This record follows a search through 12 crystals with the Heusler structure for a maximum atomic spin moment of 1.3 μB, within 0.1 μB. Each candidate is calculated in turn with r2SCAN+rVV10, using the unnamed code. Earlier calculations provide the density of states near the Fermi level for all candidates. They are collected here.

| candidate | DOS within 0.2 eV of the Fermi level (states/eV per atom) |
|---|---|
| AlCo2Mo | 0.562 |
| TiMnRh2 | 0.276 |
| Li2TmIn | 2.215 |
| LuMnRh2 | 0.453 |
| AlFe2Mo | 0.784 |
| AlFeCo2 | 0.273 |
| MnNi2Sn | 0.519 |
| TmInAu2 | 2.291 |
| MnRh2Sn | 0.293 |
| TmInFe2 | 2.340 |
| TmInAg2 | 2.307 |
| MnAg2Sn | 0.243 |

In earlier results for crystals with the Heusler structure, the maximum atomic spin moment was mostly smaller when the density of states near the Fermi level was higher. The next candidate is chosen with this in mind.

We start with AlFe2Mo. Its maximum atomic spin moment is 0.6 μB.

Too low. Moving to a lower density of states near the Fermi level, the search takes TiMnRh2, at 0.276 states/eV per atom, which returns 4.0 μB.

A straight line through the last two results puts the target at a density of states near the Fermi level of about 0.679 states/eV per atom. Of the remaining candidates, AlCo2Mo comes nearest (0.562 states/eV per atom), and it gives 1.4 μB.

The search therefore ends with this crystal.